**Matching a target density within crystals that contain ruthenium**

We screened 11 crystals that contain ruthenium for a density of 5.3 g/cm³, within 0.2 g/cm³, by calculating one candidate at a time with TPSS in VASP. The previously known mean atomic mass of the candidates is tabulated below.

```
candidate              mean atomic mass (u)
RuSi (P6_3/mmc)                       64.58
TiRu (CsCl type)                      74.47
TiAlPtRu (P4mm)                       92.75
RuWMoO9 (P4mm)                        43.74
RuSnAs2 (R3m)                         92.41
Al6Co2RhRu3 (Cm)                      57.16
CoRu (CsCl type)                      80.00
NiRu5 (P-6m2)                         94.01
PtRu (R-3m)                          148.07
NbRuSb (half-Heusler)                105.25
Al2NiRu (P4mm)                        53.43
```

The selection relied on a trend observed earlier for crystals that contain ruthenium: where the mean atomic mass was higher, the density was mostly higher as well.

The search started with Al6Co2RhRu3 and obtained 7.4 g/cm³. Since the value exceeded the target, the next candidate was chosen with a lower mean atomic mass. The calculation for RuWMoO9 (43.74 u) yielded 5.3 g/cm³. This crystal was therefore identified as the one sought, and the search ended after two runs.